Which of these 10 crystals of space group P3m1 that contain iodine comes to a maximum zone-centre phonon frequency without LO shift of 227.01 cm⁻¹ within 9.00 cm⁻¹? Candidates are taken one at a time, with LDA calculations in SIESTA 5.4.2.

From earlier work, the mean nearest-neighbour distance of each candidate is as follows.

| candidate | mean nearest-neighbour distance (Å) |
|---|---|
| Ca2BiI | 3.07 |
| Be2PI | 2.17 |
| CuAgI2 | 2.62 |
| Li4I3Cl | 2.57 |
| MgZnPI | 2.41 |
| Ag2ICl | 2.58 |
| Mg2PI | 2.54 |
| Zn2PI | 2.39 |
| Ca2SbI | 3.04 |
| MgZnSbI | 2.64 |

Earlier results for crystals of space group P3m1 that contain iodine show that those with a larger mean nearest-neighbour distance mostly have a lower maximum zone-centre phonon frequency without LO shift, which guides the choice here.

A first run on MgZnSbI returns a maximum zone-centre phonon frequency without LO shift of 315.78 cm⁻¹.

As the result is above the target, the next candidate should have a larger mean nearest-neighbour distance. Ca2SbI, at 3.04 Å, comes out at 221.69 cm⁻¹.

This crystal meets the target of 227.01 cm⁻¹, so no further candidates need checking.